## Search over strain along [001] under uniaxial stress for a specified maximum zone-centre phonon frequency without LO shift of Si2Ge (I-4m2)

We require the strain along [001] under uniaxial stress that brings the maximum zone-centre phonon frequency without LO shift of Si2Ge (I-4m2) to 470.91 cm⁻¹ (tolerance 0.40 cm⁻¹). Runs were made with GPAW 26.7.0 at the PBE level. Calculations can only be run at the following settings: -2, -1, 0, +1 and +2 %.

We began at 0 %, which gives 468.47 cm⁻¹.
The value is below the target. With only one point the direction is unknown, so we tried -1 %, which gives 471.12 cm⁻¹.
The result is within tolerance of the target of 470.91 cm⁻¹, and the search closes here.